The pressure at which the mean nearest-neighbour distance of In2AgAu2 (P3m1) reaches 2.9311 Å, within 0.0020 Å, is sought here by calculations with PBE+D3(BJ) in VASP. The settings considered here are restricted to 0, 2, 4 and 6 GPa.

The first run, at 0 GPa, yields 2.9481 Å. It is known that pressure usually brings the atoms closer together. With the current value too high, the calculation was therefore repeated at 4 GPa, which yielded 2.9159 Å. From a straight line through the two most recent results, the target is expected at about 2.1 GPa. The run is made at 2 GPa, the nearest available setting, and gives 2.9310 Å. This lies within the tolerance, and the search was concluded after three runs.